This entry determines the biaxial strain in the (010) plane at which Sn2SeS (Pmn2_1) attains a strain normal to the plane of -1.7 %, within a tolerance of 0.2 %. The calculations use rev-vdW-DF2 and were run in VASP. Calculations can be performed only at the following settings: -3, -1.5, +1.5 and +3 %.

The search begins at -3 %, where the value obtained is 1.6 %. At this stage the result is too high. It is known that a crystal that is stretched in a plane usually gets thinner across it, and the search therefore moves to -1.5 %, where the value is 0.8 %.

Drawing a straight line through the two most recent results, one expects the target at roughly +3.2 %. At +3 %, the nearest setting to this, the value is -1.7 %. This value lies within the tolerance, so no further runs are needed.